At what share of In replaced by Ga does the volume per atom of In4Te2SeS (Cm) come to 32.2 Å³, give or take 0.3 Å³? This search answers the question with rev-vdW-DF2 calculations run in VASP. Runs are available at 0, 25, 50, 75 and 100 % and at no other settings.

A first calculation at 75 % returns 28.4 Å³.

That is below the target. To learn which way to go we need a second point, and at 100 % the result is 27.1 Å³.

From the last two results, a linear estimate places the target at roughly 2 %. The run at 0 %, the nearest available setting, yields 32.2 Å³.

This is within the tolerance, so the search is complete.